Here we search among 15 crystals of three elements for a crystal with a maximum zone-centre phonon frequency without LO shift of 410 cm⁻¹, give or take 20 cm⁻¹. Each candidate is calculated separately with MACE-MPA-0 in MACE 0.3.16.

The table below lists the volume per atom of all candidates, taken from calculations done earlier.

```
candidate                  volume per atom (Å³)
HfV4N5 (Immm)                               9.4
BaCa2Bi2 (Cmc2_1)                          38.3
FeCo7Ni8 (Fmmm)                            11.0
BaCuO2 (Pmma)                              16.3
TiPbN2 (R-3m)                              13.5
Si2Ge2Sn (Cm)                              24.0
SrGeS3 (cubic perovskite)                  22.3
Na3BrCl2 (P-6m2)                           25.1
TiAl8Ir3 (Cmmm)                            17.7
Zr3HfO8 (P2)                               12.9
Cd2AsCl (R-3m)                             25.0
KGaO2 (R-3m)                               12.5
Fe3Co4Pt5 (Pmmm)                           13.4
AlSbP2 (Cm)                                24.2
Mg4MnO5 (R-3m)                             10.1
```

For crystals of three elements, earlier results suggest that a larger volume per atom usually goes together with a lower maximum zone-centre phonon frequency without LO shift. This gives us a useful hint about which candidate to try next.

The first candidate is BaCuO2, and the calculation gives a maximum zone-centre phonon frequency without LO shift of 462 cm⁻¹. Since the result is too high, the next candidate should have a larger volume per atom. TiAl8Ir3, at 17.7 Å³, gives 399 cm⁻¹. We have found a suitable crystal: TiAl8Ir3, with 399 cm⁻¹, after two runs in total.